### Determination of the biaxial strain in the (001) plane that gives Mg2TiO4 (Imma) a specified volume per atom

The aim is to determine at which biaxial strain in the (001) plane the volume per atom of Mg2TiO4 (Imma) reaches 10.93 Å³, within 0.03 Å³. This is addressed with calculations at the rigid-ion Morse level in LAMMPS. Calculations are available only at -1.5, 0, +1.5 and +3 %.

Initially, a run is made at 0 %. It returns 10.99 Å³. Stretching a crystal usually gives it more volume, as is known. As the value so far is too high, the search continues with -1.5 %, which produces 10.84 Å³. Between the neighbouring settings -1.5 % and 0 % the result passes through 10.93 Å³, but neither setting gives a value within the tolerance. The closest result, 10.99 Å³, belongs to 0 %. A linear estimate places the target at about -0.6 %.